Among 12 films that contain strontium, the aim is a surface energy of 0.500 J/m² (tolerance 0.040 J/m²). Candidates are calculated one by one using SevenNet-0 in SevenNet.

The candidates and their mean nearest-neighbour distance, as obtained in earlier calculations, are:

| candidate | crystal structure | film | mean nearest-neighbour distance (Å) |
|---|---|---|---|
| SrSi(001) | Cmcm | 10.1 Å | 2.8194 |
| Sr2HfTiO6(100) | I4/m | 5.6 Å | 2.0172 |
| SrHfO3(100) | Pnma | 8.7 Å | 2.1192 |
| Sr2SO(11-20) | R-3m | 7.8 Å | 2.5095 |
| SrCu2As2(100) | I4/mmm | 8.3 Å | 2.5552 |
| Sr2VO4(001) | I4/mmm | 19.2 Å | 2.1256 |
| SrFe2As2(100) | I4/mmm | 6.0 Å | 2.4663 |
| BaSrI2F2(010) | P2_1/m | 6.8 Å | 2.6787 |
| SrCu2Sb2(110) | P4/nmm | 4.5 Å | 2.6694 |
| SrCd(110) | CsCl type | 16.9 Å | 3.4417 |
| SrCaPBr(110) | P4/mmm | 9.2 Å | 2.9684 |
| SrPd2As2(100) | I4/mmm | 4.4 Å | 2.5826 |

Earlier results for films that contain strontium show that a larger mean nearest-neighbour distance mostly goes with a lower surface energy, which guides the choice of candidates. For Sr2VO4(001), the first candidate, the surface energy comes out as 0.603 J/m². Too high: the next candidate needs a larger mean nearest-neighbour distance. SrFe2As2(100), at 2.4663 Å, yields 1.140 J/m². The rule of thumb fails for SrFe2As2(100), whose result moved away from the target. The mean nearest-neighbour distance alone does not decide the outcome. Since the value lies above the target, we choose SrCaPBr(110), a crystal with a larger mean nearest-neighbour distance (2.9684 Å). It returns 0.298 J/m². Drawing a straight line through the last two results suggests a mean nearest-neighbour distance near 2.8479 Å. The nearest remaining candidate is SrSi(001) (2.8194 Å), giving 0.509 J/m². After four runs, this crystal is identified as the one sought.